At which uniaxial strain along x does the pressure of Hf (hcp) come to -2.1 GPa, within 0.2 GPa? We run PBE calculations in the unnamed code to find out. We restrict the search to -3, -2.5, -2, -1.5, -1, -0.5, +0.5, +1, +1.5, +2 and +3 %, since the setup allows runs at these settings only.

Our first run uses +0.5 % and returns -0.5 GPa.

The result so far is too high. Since stretching a crystal lowers the pressure in it, the search moves to +1 %, which gives -1.0 GPa.

A linear estimate from the last two runs puts the target near +2.10 %. We run the nearest available setting, +2 %, and get -2.0 GPa.

The value is close enough to -2.1 GPa, so no further runs follow.